Which biaxial strain in the (001) plane brings the density of ZrO2 (P4_2/nmc) to 5.935 g/cm³, give or take 0.020 g/cm³? The answer comes from PBEsol calculations in Quantum ESPRESSO 7.5. No values are stored for settings other than 0, +1.2, +2.4 and +3.6 %.

A first calculation at 0 % yields 6.166 g/cm³. The value so far is too high. Since stretching a crystal usually lowers its density, the next run uses +1.2 %, which gives 6.050 g/cm³. A straight line through the last two runs reaches the target at about +2.4 %. The nearest available setting is +2.4 %, which gives 5.933 g/cm³. This is within the tolerance, so the search ends here.